This entry searches 13 crystals that contain arsenic for a minimum direct gap of 2.46 eV within 0.07 eV, calculating one candidate at a time by r2SCAN+D4 in the unnamed code.

Known beforehand is the mean atomic mass of each candidate. It is listed here.

\begin{tabular}{lr}
\hline
candidate & mean atomic mass (u) \\
\hline
Al3InAs4 (P-43m) & 62 \\
Al2GaAs2P (P3m1) & 51 \\
Al3In2As3P2 (R3m) & 60 \\
Al5Ga3As4P4 (Cm) & 48 \\
SrZnCdAs2 (P3m1) & 83 \\
AlGa4InAs6 (R3) & 73 \\
Al2AsP (P3m1) & 40 \\
Al3BAs4 (P-43m) & 49 \\
AlGa2AsP2 (P3m1) & 51 \\
AsH4F (P6\_3mc) & 16 \\
AlIn2AsP2 (P3m1) & 66 \\
As2Se3 (C2/m) & 77 \\
KAg2AsO4 (I-42m) & 49 \\
\hline
\end{tabular}

In earlier results for crystals that contain arsenic, crystals with a higher mean atomic mass mostly had a smaller minimum direct gap. I rely on this when picking the next candidate. I start with SrZnCdAs2 and obtain 0.54 eV. To bring the value up I take Al3In2As3P2, whose mean atomic mass of 60 u is lower. It yields 1.42 eV. On a straight line through the last two results the target lies at a mean atomic mass of about 33 u, so I go to Al2AsP, which comes nearest among the rest at 40 u. It yields 2.41 eV. This is the crystal I was looking for.